For AlInAsP (Pm), we are looking for the strain along [010] under uniaxial stress that gives a density of 4.231 g/cm³ within 0.004 g/cm³. Each run is a PBEsol calculation in GPAW. For now, the set of settings we can run is limited to -1.5, 0, +1.5 and +3 %.

At 0 %, the starting point, the result is 4.284 g/cm³. So far the result is too high. Since stretching a crystal usually lowers its density, we moved to +3 % next, and that gave 4.230 g/cm³. This is close enough to the target of 4.231 g/cm³, and we stop after two runs. By interpolation between the runs, exactly 4.231 g/cm³ lies at about +2.94 %.